At what pressure does the lattice parameter b of CoPd3Si3Ge (Pm) come to 3.35 Å within 0.01 Å? I determined this with PBE calculations in VASP 6.6.1. The available runs cover 0, 2, 4 and 8 GPa and nothing in between.

The first run, at 0 GPa, gives 3.37 Å. At this point the value was too high, and it is known that pressure usually shortens the lattice parameters. Following that, I tried 4 GPa, which gave 3.33 Å. The linear estimate from the last two points is 2.0 GPa. I take 2 GPa as the nearest available setting. It gives 3.35 Å. That is within the tolerance, so I ended the search here after three runs.

The table below gives every run, in the order in which I ran them.

| pressure (GPa) | b (Å) |
|---|---|
| 0 | 3.37 |
| 4 | 3.33 |
| 2 | 3.35 |